Using MACE 0.3.16 with MACE-MPA-0+D3(BJ), we search for the share of In replaced by Ga at which the mean nearest-neighbour distance of In2O3 (R-3c) equals 2.14 Å to within 0.01 Å. Only the following settings can be computed: 0, 25, 50, 75 and 100 %.

Our starting point is 100 %. There the result is 1.94 Å. Since the first run sat at an extreme setting and gave too low a value, only one direction is left to search. The next run used 75 %. It gave 1.96 Å. The direction was right, but the target is not yet reached. Going on to 50 %, we obtain 1.99 Å. The last step went the right way but not far enough, so we go further, to 25 %. This gives 2.06 Å. Since the last step went the right way without going far enough, we take 0 %, further along. It yields 2.14 Å. This value is close enough to the target, so the search is finished.